For Ru (hcp), a density of states near the Fermi level of 1.40 states/eV per atom is wanted, within 0.02 states/eV per atom. The thickness of a film with (0001) faces that gives it is found from PBE calculations in Quantum ESPRESSO 7.5. No settings other than 4.3, 8.6, 12.9 and 17.2 Å can be used for the runs.

First, 17.2 Å is tried. It gives 1.01 states/eV per atom. Too low a value was returned by the first run. That run had been made at an extreme setting. For this reason the remaining candidates all lie on one side, and 8.6 Å is taken next. The result is 1.26 states/eV per atom. The last change helped, but not enough. So the search goes further, to 4.3 Å. There, 1.39 states/eV per atom is found. The target of 1.40 states/eV per atom is therefore reached within the tolerance. The search stops here.

The table below lists each run from the text above. The order is that in which the runs were made.

| thickness (Å) | DOS within 0.2 eV of the Fermi level (states/eV per atom) |
|---|---|
| 17.2 | 1.01 |
| 8.6 | 1.26 |
| 4.3 | 1.39 |